# Matching a wanted maximum atomic spin moment among crystals that contain manganese

Among 12 crystals that contain manganese, one is sought whose maximum atomic spin moment is 4.15 μB, within 0.05 μB. Each candidate is calculated in turn, using PBEsol+SOC in VASP 6.6.1. Before these calculations, the structures were relaxed with r2SCAN.

Below, the density of states near the Fermi level of each candidate is given. All values stem from earlier calculations.

```
candidate	DOS within 0.2 eV of the Fermi level (states/eV per atom)
Mn2GaAgTe4 (I-42m)	0.122
Sr2MnO3 (Immm)	0.178
MnRhSb (half-Heusler)	0.666
Mn3Ge (Cu3Au type)	1.183
MnCo2Ge (Heusler)	0.316
MnCo5Pt2 (I4/mmm)	1.239
MnRu (Imma)	1.042
MnPdO2 (R-3m)	0.596
MnFe7 (Fm-3m)	1.260
MnCo5Ni2 (I4/mmm)	1.198
MnCuAgSnSe4 (I-4)	0.112
MnCo5Pd2 (I4/mmm)	1.065
```

The choice is guided by earlier results. For crystals that contain manganese, those with a higher density of states near the Fermi level mostly show a smaller maximum atomic spin moment.

Sr2MnO3 is the first candidate. Its maximum atomic spin moment is 3.21 μB.

This is too low. So the next candidate should have a lower density of states near the Fermi level. It is MnCuAgSnSe4, with a density of states near the Fermi level of 0.112 states/eV per atom. It gives 4.17 μB.

That matches the target. No further crystal needs to be checked.